The task is to find, among 9 crystals that contain nitrogen, a crystal with an effective electron mass of 0.41 mₑ, to within 0.01 mₑ. Each candidate is calculated separately with PBE in PySCF. Before these calculations, each structure had been relaxed with PBEsol.

Before we begin, it helps to see what is known. Earlier calculations give the following minimum direct gaps for the candidates.

| candidate | minimum direct gap (eV) |
|---|---|
| ScB3N4 (P-43m) | 3.576 |
| BN (wurtzite) | 8.313 |
| YGaInN3 (P3m1) | 1.431 |
| AlB3N4 (P-43m) | 3.631 |
| GaN (zinc blende) | 1.737 |
| ScAl2GaN4 (P3m1) | 3.138 |
| Y3Al2InN6 (P3m1) | 1.395 |
| YScAlN3 (P3m1) | 1.460 |
| Sc2AlInN4 (P4/mmm) | 0.843 |

Earlier results for crystals that contain nitrogen show that those with a larger minimum direct gap mostly have a larger effective electron mass. We use this to guide the choice. The search opens with Sc2AlInN4, whose effective electron mass turns out to be 0.29 mₑ. The value is below the target. We therefore choose GaN, which has a larger minimum direct gap of 1.737 eV, and obtain 0.16 mₑ. For GaN the value went the wrong way, although the rule of thumb said otherwise. The minimum direct gap alone does not decide the outcome, and we continue. We are below the target, so the next crystal should have a larger minimum direct gap. AlB3N4 fits, with 3.631 eV, and gives 0.40 mₑ. That is close enough to 0.41 mₑ, and the search ends with this crystal.